### Searching among crystals of space group Imm2 that contain selenium for a given minimum direct gap

One of 9 crystals of space group Imm2 that contain selenium is wanted whose minimum direct gap is 0.603 eV within 0.040 eV. The minimum direct gap comes from PBE runs in Quantum ESPRESSO, one crystal per run. Previous calculations provide the mean nearest-neighbour distance for each candidate, shown in the table.

```json
[
  {"candidate": "Mg7Te2Se2S3", "mean nearest-neighbour distance (Å)": 2.55},
  {"candidate": "Zn3Cd4Se7", "mean nearest-neighbour distance (Å)": 2.56},
  {"candidate": "ZnCd2SeS2", "mean nearest-neighbour distance (Å)": 2.50},
  {"candidate": "In2Se3", "mean nearest-neighbour distance (Å)": 2.60},
  {"candidate": "Sc2GeTe3Se", "mean nearest-neighbour distance (Å)": 2.78},
  {"candidate": "Cd4PbSe5", "mean nearest-neighbour distance (Å)": 2.71},
  {"candidate": "Zn3TeSeS", "mean nearest-neighbour distance (Å)": 2.47},
  {"candidate": "Pb3SeS2", "mean nearest-neighbour distance (Å)": 2.96},
  {"candidate": "Zn3Te2Se", "mean nearest-neighbour distance (Å)": 2.55}
]
```

Among crystals of space group Imm2 that contain selenium, a larger mean nearest-neighbour distance has mostly gone with a smaller minimum direct gap in earlier results, and the search uses this.

ZnCd2SeS2 comes first and gives 0.871 eV. The value exceeds the target, so the next candidate has a larger mean nearest-neighbour distance. In2Se3, at 2.60 Å, gives 0.282 eV. The result is below the target. We move to a smaller mean nearest-neighbour distance and take Zn3Te2Se (2.55 Å), which gives 0.928 eV. From the last two results, a linear estimate puts the target near a mean nearest-neighbour distance of 2.58 Å. The next candidate is therefore Zn3Cd4Se7, with 2.56 Å. It gives 0.587 eV. That is the crystal sought. Search complete after four runs.